A target formation energy among crystals that contain copper

Which of 12 crystals that contain copper has a formation energy of −0.42 eV/atom, within 0.02 eV/atom, is settled here by calculating the candidates one after another with revPBE in SIESTA. Already known for all candidates, the mean atomic mass is collected in the table below.

| candidate | structure | mean atomic mass (u) |
|---|---|---|
| Al8Cu2PtRu | C2 | 53.3 |
| InCu2 | P6_3/mmc | 80.6 |
| Cu6TeS5 | P3m1 | 55.8 |
| Al3In3Co2CuAu | Pm | 80.4 |
| In8CoCuPd2 | P422 | 104.5 |
| In2Ni3Cu2Ag | Pmm2 | 80.1 |
| InCu6Sn | P4/mmm | 76.9 |
| ZnCuO2 | F-43m | 40.2 |
| CuRu2 | P4/mmm | 88.6 |
| Ni3Cu2AgGe2 | Pmm2 | 69.5 |
| GaCuAg5Sn | Pmm2 | 98.9 |
| YCu | CsCl type | 76.2 |

As earlier results for crystals that contain copper show, those with a higher mean atomic mass tend to have a higher formation energy, which serves as a guide in choosing candidates. The first candidate is CuRu2, with a formation energy of 1.13 eV/atom. The result is too high, so the next candidate should have a lower mean atomic mass: ZnCuO2, at 40.2 u, which gives −0.91 eV/atom. According to a linear estimate from the last two results, the target lies at a mean atomic mass of about 51.8 u. Among those left, Al8Cu2PtRu is nearest (53.3 u) and gives −0.35 eV/atom. After three runs, the search ends without a match. Going by the results so far and the rule that guided the search, the wanted crystal should have a mean atomic mass between 40.2 u and 53.3 u, yet none of the untried candidates falls in that range. The closest result was that of Al8Cu2PtRu, with −0.35 eV/atom.